Goal: a minimum direct gap of 0.873 eV, within 0.020 eV, among 12 crystals that contain tellurium. Method: MS2 in GPAW 26.7.0, applied to one candidate after another. Structure relaxation was done separately, with PBE+D3(BJ).

For each candidate, the mean atomic mass is already known:

| candidate | structure | mean atomic mass (u) |
|---|---|---|
| InTe | P6_3/mmc | 121 |
| In8Te3Se3S2 | P3m1 | 100 |
| Ga3Te2Se | C2/m | 91 |
| WMoTe2Se2 | P-6m2 | 115 |
| GaTe | P6_3/mmc | 99 |
| GaTe | P6_3mc | 99 |
| ScBi2SbTe4Se2 | Pm | 125 |
| Bi2Te3 | R-3m | 160 |
| GaTe | R3m | 99 |
| MoTeSe | P-6m2 | 101 |
| Ga4TeSe3 | P3m1 | 80 |
| Ga2TeSe | P-3m1 | 87 |

For crystals that contain tellurium, mean atomic mass and minimum direct gap tend to move in opposite directions. A higher mean atomic mass mostly means a smaller minimum direct gap. This trend steers the search. We start with Ga3Te2Se. The result is 0.994 eV. The result is too high. MoTeSe has a higher mean atomic mass, namely 101 u. It comes out at 0.608 eV. We are below the target. We pick a crystal with a lower mean atomic mass. That is GaTe (P6_3/mmc), with 99 u, and it gives 0.881 eV. This crystal is the one sought. The search took three runs.